Searching among crystals that contain germanium for a chosen maximum zone-centre phonon frequency without LO shift

Among 13 crystals that contain germanium, I looked for one with a maximum zone-centre phonon frequency without LO shift of 712.42 cm⁻¹ within 20.00 cm⁻¹, calculating the maximum zone-centre phonon frequency without LO shift with PET-MAD-S 1.6 in UPET for one candidate at a time. The volume per atom of every candidate is known from earlier calculations and is given in the following table.

| candidate | structure | volume per atom (Å³) |
|---|---|---|
| GeSn | wurtzite | 29.05 |
| Si6GeSn3 | R3m | 24.54 |
| PdIrGe | P4/nmm | 15.71 |
| GeSb2Te2Se2 | Imm2 | 30.19 |
| Si4GeSn3 | P2 | 25.57 |
| MgCdGe2O6 | R3 | 10.47 |
| Si3Ge9Sn4 | P3m1 | 25.32 |
| Si3Ge5Pb2 | R3m | 25.37 |
| TiGe | zinc blende | 24.51 |
| CaGeCS | Pmm2 | 19.73 |
| TiVSi3Ge | C2 | 13.60 |
| SiGe3Sn | R3m | 24.60 |
| Ta2Si2Ge3C | Cmm2 | 16.56 |

Within crystals that contain germanium, earlier calculations show that the maximum zone-centre phonon frequency without LO shift mostly moves against the volume per atom, such that a larger volume per atom means a lower maximum zone-centre phonon frequency without LO shift. The search followed this trend.

My first calculation was for CaGeCS, giving 626.59 cm⁻¹. The value falls short of the target. I therefore chose a candidate with a smaller volume per atom, namely PdIrGe (15.71 Å³), and obtained 297.20 cm⁻¹. For PdIrGe the value moved away from the target rather than toward it. The volume per atom therefore does not account for everything, but I kept using it as a guide. With the result too low, I selected MgCdGe2O6, which has a smaller volume per atom of 10.47 Å³. It yielded 705.72 cm⁻¹. With this result inside the tolerance, I identified this crystal as the one sought.